The mean nearest-neighbour distance of Al6CoCu4Ir (P2/m) is to be brought to 2.4324 Å, within 0.0020 Å, by varying the pressure. Each run is a PBEsol calculation in VASP 6.6.1. Runs are possible only at the following settings: 0, 4, 8 and 12 GPa.

A first run at 0 GPa yields 2.4762 Å. 4 GPa is chosen next, because the value is too high and pressure usually brings the atoms closer together. It gives 2.4602 Å. The last two runs give a linear estimate of about 11.0 GPa. At 12 GPa, the nearest available setting, the result is 2.4315 Å. The result is close enough to 2.4324 Å, and the search is complete after three runs.